The task is to pick, from 8 crystals of three elements, a crystal with a minimum direct gap of 0.61 eV within 0.08 eV. We calculate the minimum direct gap with PBE in GPAW, one candidate at a time. These calculations start from structures previously relaxed with PBEsol.

For each candidate, the mean atomic mass is known in advance, as listed here.

| candidate | structure | mean atomic mass (u) |
|---|---|---|
| Cs2PdBr4 | P4/mmm | 98.8 |
| PdPtBr4 | Pc | 103.5 |
| LuTaO4 | Cmmm | 70.0 |
| Al2GaP3 | P3m1 | 36.1 |
| Li2SnF6 | P-31m | 27.4 |
| Ga3As2P | P3m1 | 65.0 |
| BiSbSe3 | Cc | 113.5 |
| Pb4Te3Se | R3m | 161.3 |

The choice is guided by a trend seen in earlier results for crystals of three elements: a higher mean atomic mass mostly comes with a smaller minimum direct gap.

Starting with Li2SnF6, we obtain 5.33 eV. Being above the target, this points to a higher mean atomic mass, so we try Pb4Te3Se at 161.3 u. It yields 0.30 eV. The value lies below the target, so the next candidate should have a lower mean atomic mass. We choose BiSbSe3 (113.5 u) and obtain 0.66 eV. This settles the question: BiSbSe3 gives 0.66 eV, close enough to 0.61 eV, after three runs.